# A screen of crystals that contain tantalum for a chosen band gap

Target: a band gap of 1.578 eV, within 0.100 eV, from a pool of 13 crystals that contain tantalum. Each run covers one candidate, using LDA in the unnamed plane-wave code. The table below lists the mean nearest-neighbour distance for each candidate, as known from earlier calculations.

| candidate | mean nearest-neighbour distance (Å) |
|---|---|
| Li2TaNbO6 (C2/m) | 1.962 |
| Ta2O5 (Pbam) | 1.850 |
| TaMo2SnSe3S5 (P3m1) | 2.481 |
| TiTa2VO8 (Cm) | 1.882 |
| Rb2TaNbO6 (P4/mmm) | 2.160 |
| TiTaC2 (P4/mmm) | 2.167 |
| Ca2TaBiO6 (I4/m) | 2.088 |
| HfTiTa2Nb2C6 (P3m1) | 2.199 |
| Cs2RbTaS8 (I-42m) | 2.395 |
| Cs3TaO8 (I-42m) | 1.863 |
| TiTaRu2 (P2/m) | 2.602 |
| Cs2RbTaSe8 (I-42m) | 2.622 |
| Ta2W (CdI2 type) | 2.760 |

Earlier results for crystals that contain tantalum show that those with a larger mean nearest-neighbour distance mostly have a smaller band gap. This guides the choice of candidates. Starting from Li2TaNbO6, the calculated band gap is 3.684 eV. With the result too high, we turn to Cs2RbTaS8, which has a larger mean nearest-neighbour distance (2.395 Å). Result: 0.781 eV. A straight line through the last two results puts the target at a mean nearest-neighbour distance of about 2.276 Å. Of the candidates left, HfTiTa2Nb2C6 comes nearest with 2.199 Å, and it gives 0.000 eV. With HfTiTa2Nb2C6, the value moved away from the target despite the rule of thumb. Since mean nearest-neighbour distance does not settle it alone, the search continues. With the result too low, we turn to Ca2TaBiO6, which has a smaller mean nearest-neighbour distance (2.088 Å). Result: 2.342 eV. The linear estimate from the last two results is a mean nearest-neighbour distance of about 2.124 Å. Rb2TaNbO6, with 2.160 Å, is nearest among those left and gives 1.549 eV. With this result, the crystal that was looked for is found after five runs.